**Finding the pressure at which ScZn2Se3F (P-6m2) reaches a target band gap**

At which pressure the band gap of ScZn2Se3F (P-6m2) comes to 1.349 eV, within 0.004 eV, is settled here by calculations with rSCAN in VASP. Prior to the calculations reported here, each structure was relaxed with r2SCAN. Only the settings 0, 2, 4 and 8 GPa were available for the runs.

The first run, at 0 GPa, gives 1.328 eV.

Because the opening run already used the outermost setting and came out too low, the search could move in one direction only. The next run used 2 GPa, with the result 1.351 eV.

Here the tolerance is met, and the search stops after two runs in total.

Exactly 1.349 eV would follow, by interpolation between the runs, at about 1.83 GPa.